The strain along [100] under uniaxial stress required for a prescribed Fermi velocity in TiCu (P4/mmm)

Using Elk at the PBEsol level, I search for the strain along [100] under uniaxial stress that brings the Fermi velocity of TiCu (P4/mmm) to 4.03 ×10⁵ m/s, with a tolerance of 0.01 ×10⁵ m/s. Only the settings 0, +1.2, +2.4 and +3.6 % could be computed, so the answer has to be chosen from among them.

I begin at 0 %, where I find 3.83 ×10⁵ m/s. My first result, obtained at one limit of the settings, was below the target. With only one direction left to explore, I ran +2.4 % next and obtained 3.94 ×10⁵ m/s.

A linear estimate from the last two points gives about +4.4 %. I therefore run at +3.6 %, the nearest available setting, and get 4.03 ×10⁵ m/s. This is close enough to 4.03 ×10⁵ m/s to meet the tolerance, and I stopped there.